This section looks for the biaxial strain in the (0001) plane that gives La2Te2S (R-3m) a volume per atom of 36.0 Å³, allowing a tolerance of 0.1 Å³. The calculations were carried out with r2SCAN+D3(BJ) in VASP 6.6.1. In practice, runs were possible at the following settings and no others: -3, -1.5, 0, +1.5 and +3 %.

Starting at +3 % gives a value of 36.5 Å³.

It is known that stretching a crystal usually gives it more volume. As the result up to this point was too high, this pointed towards +1.5 %, which gave 36.0 Å³. This is close enough to 36.0 Å³ to meet the tolerance, and so the search ended.